# Finding the pressure that gives Si2Ge3Sn3 (Cm) its wanted volume per atom

We ask at which pressure the volume per atom of Si2Ge3Sn3 (Cm) reaches 26.7 Å³, within 0.1 Å³, and answer this with calculations using PET-OMat-S in UPET 0.3.1. Only the settings 0, 1.5, 3 and 4.5 GPa enter the calculations, so the answer must come from among them.

The search starts at 0 GPa, where the result is 28.9 Å³. The search now has a value that is too high. Because pressure lowers the volume per atom, it turns to 1.5 GPa, and this run produces 28.1 Å³. A straight line through the last two runs reaches the target at about 4.1 GPa. The nearest available setting is 4.5 GPa, and it gives 26.7 Å³. The value now falls within the tolerance, which ends the search after three runs.